Candidates: 11 crystals of space group Cmm2. Wanted: a density of states near the Fermi level of 0.31 states/eV per atom, allowing 0.02 states/eV per atom. Each is calculated in turn with PBE in CP2K.

Table of mean nearest-neighbour distances for the candidates, taken from earlier calculations:

| candidate | mean nearest-neighbour distance (Å) |
|---|---|
| Ta3NbWMo3 | 2.7732 |
| Zr3Ge2PbC2 | 2.2979 |
| TiTaWMo | 2.7362 |
| Cu3AsSe2S2 | 2.3787 |
| Si5Sn2Pb | 2.5096 |
| Mo3Ge2PbC2 | 2.2305 |
| Hf3Ge2PbC2 | 2.3028 |
| Ta3Ge2PbC2 | 2.2670 |
| Si3Ge2PbC2 | 2.1219 |
| NiWMo2 | 2.5869 |
| In2B2SbP3 | 2.1866 |

Within crystals of space group Cmm2, earlier results suggest that a larger mean nearest-neighbour distance mostly means a higher density of states near the Fermi level. Candidates picked with that in mind.

First candidate: Hf3Ge2PbC2, density of states near the Fermi level 0.61 states/eV per atom.

The value is too high, so the next pick has a smaller mean nearest-neighbour distance. Si3Ge2PbC2, with 2.1219 Å, gives 0.30 states/eV per atom.

This is the crystal sought (target 0.31 states/eV per atom). Search stopped after two runs.